To find which of 13 crystals of space group P6_3/mmc has a formation energy of -0.4368 eV/atom, within 0.0800 eV/atom, we run MACE-MPA-0+D3(BJ) calculations in MACE on one candidate at a time. From earlier calculations we already know the mean nearest-neighbour distance for each candidate:

| candidate | mean nearest-neighbour distance (Å) |
|---|---|
| Na2CO3 | 1.697 |
| RbNiCl3 | 2.618 |
| MoS2 | 2.409 |
| YAlO3 | 1.936 |
| AgCl | 2.601 |
| KLiS2 | 2.564 |
| NaAgCO3 | 1.697 |
| YAuO2 | 2.092 |
| Na3Sb | 3.047 |
| BaH2 | 2.669 |
| Ag2CO3 | 1.710 |
| Cs3AgO | 3.038 |
| LiNbO2 | 2.142 |

We can use a trend from earlier results: in crystals of space group P6_3/mmc, a larger mean nearest-neighbour distance usually comes with a higher formation energy.

First comes YAuO2: -2.3624 eV/atom.

That is too low, so the next crystal should have a larger mean nearest-neighbour distance: Cs3AgO, with 3.038 Å. It gives -0.6751 eV/atom.

This lies below the target. A crystal with a larger mean nearest-neighbour distance comes next, namely Na3Sb (3.047 Å), and the result is -0.4415 eV/atom.

That matches -0.4368 eV/atom closely enough, and we have found our crystal.